Calculations with PBEsol in GPAW 26.7.0 are used to find the pressure at which the lattice parameter a of Ga2InAs3 (Imm2) equals 4.1019 Å to within 0.0020 Å. The available settings are limited to 0, 0.5, 1, 1.5 and 2 GPa, and no runs are possible in between.

A first run at 0 GPa gives a value of 4.1121 Å. The result so far is too high, and pressure usually shortens the lattice parameters. On that basis the search continues with 1 GPa, which returns 4.0914 Å. Fitting a straight line to the last two results puts the target near 0.49 GPa. A run at 0.5 GPa, the nearest available setting, yields 4.1016 Å. That meets the target of 4.1019 Å within the set tolerance, so no further runs are needed.